This search runs through 10 point defects in crystals that contain chlorine one at a time, calculating the defect formation energy with rVV10 in the unnamed code, until one gives 1.3 eV within 0.2 eV. Known values of the maximum shift of a host atom, from previous calculations, for all candidates:

```
candidate   crystal structure                                                                defect  max. shift of a host atom (Å)
CrCl3                     R-3                                          Cr vacancy, cell of 31 atoms                            0.2
Mg2FeBr5Cl               P3m1                           Mg vacancy (next to 6 Br), cell of 35 atoms                            0.1
ZrI2Cl2                  P2/c                                           I vacancy, cell of 29 atoms                            0.7
BiCl                     C2/m                            Bi vacancy (3-fold site), cell of 23 atoms                            1.5
MgCl2               CdI2 type  Cl vacancy, +1% biaxial strain in the (0001) plane, cell of 71 atoms                            0.1
PaCl5                    C2/c                            Cl vacancy (site 1 of 3), cell of 35 atoms                            0.8
Ag2ReCl6                  R-3                                   Ag-on-Re antisite, cell of 36 atoms                            1.0
CoCl2                    C2/m                                          Cl vacancy, cell of 35 atoms                            0.3
MoCl3                    C2/m                                          Mo vacancy, cell of 31 atoms                            0.2
Ru2Br3Cl3                Amm2                            Cl vacancy (site 1 of 2), cell of 31 atoms                            0.2
```

The choice of the next candidate follows a trend from earlier results for point defects in crystals that contain chlorine: where the maximum shift of a host atom is larger, the defect formation energy is mostly lower. The calculation for the Cr vacancy in CrCl3 comes first and yields 5.3 eV. Since the value is above the target, the search moves to a larger maximum shift of a host atom. The Ag-on-Re antisite in Ag2ReCl6, at 1.0 Å, yields 1.3 eV. The crystal meets the criterion, so no further candidate is needed. Total: two runs.